Goal: among 14 crystals that contain cadmium, find one with a Debye temperature of 215.57 K (tolerance 4.00 K). Each candidate is calculated separately in UPET at the PET-MAD-S 1.6 level.

Each candidate already has a calculated volume per atom. These are:

| candidate | volume per atom (Å³) |
|---|---|
| Zn3Cd2SeS4 (R3m) | 22.45 |
| CdPbTe2 (R-3m) | 31.45 |
| CdTe (P3_121) | 31.37 |
| Al3Ga3Cd2 (P-4m2) | 18.16 |
| Zn2CdTe2Se (P3m1) | 28.58 |
| CdHgTeSe (R3m) | 32.28 |
| CdSnAs2 (I-42d) | 28.37 |
| Cd2PbSe3 (P-3m1) | 24.97 |
| CdSnAsP (I2_12_12_1) | 26.89 |
| CdSnPbTe3 (P3m1) | 31.81 |
| CdCu2SnSe2S2 (P1) | 22.82 |
| ZnCdSe2 (P3m1) | 25.70 |
| Mg3Zn6Cd3Se8S4 (Cm) | 23.95 |
| Cs2CdPbBr6 (Fm-3m) | 37.73 |

Earlier results for crystals that contain cadmium show that those with a larger volume per atom mostly have a lower Debye temperature. This guides the choice.

1. First candidate: CdSnPbTe3, with a Debye temperature of 161.36 K.
2. The result lies below the target. The next candidate therefore has a smaller volume per atom: Cd2PbSe3, at 24.97 Å³, which gives 216.43 K.

That matches. Search done after two runs.